# Crystals of space group P6_3mc: screening by maximum zone-centre phonon frequency without LO shift

Target maximum zone-centre phonon frequency without LO shift: 328.2 cm⁻¹, within 20.0 cm⁻¹. Candidates: 17 crystals of space group P6_3mc. Calculated one by one, PBEsol, VASP.

Earlier calculations give the bulk modulus of each candidate. They are listed below.

```
candidate  bulk modulus (GPa)
ZnS                     78.99
LiCdSb                  41.88
NaSnP                   33.87
CdS                     61.88
NaCdP                   32.57
NaSnAs                  29.40
AlInCO                 165.01
KSnAs                   27.62
MgAuSn                  66.31
LiRuN                  108.01
NaSnN                   57.82
CaAlSbO                 56.63
ZnHgSe2                 55.86
Sc2SeSO                 96.05
HgZnTe2                 44.59
ZnSe                    65.26
CaAlPO                  80.94
```

We pick using a trend seen before in crystals of space group P6_3mc. Those with a higher bulk modulus mostly have a higher maximum zone-centre phonon frequency without LO shift. The trend is not assumed beyond crystals of space group P6_3mc.

Run 1 is LiRuN. Its maximum zone-centre phonon frequency without LO shift comes out at 654.7 cm⁻¹. The value is too high. With a lower bulk modulus of 56.63 GPa, CaAlSbO is next and gives 755.7 cm⁻¹. CaAlSbO breaks the trend. Cannot rely on bulk modulus alone. Search goes on. Over target, so lower bulk modulus next. Candidate KSnAs, bulk modulus 27.62 GPa. Result: 216.1 cm⁻¹. From the last two results, a straight line points to a bulk modulus of about 33.65 GPa. Ran NaSnP (33.87 GPa): 319.1 cm⁻¹. The crystal we looked for is found. The search ends.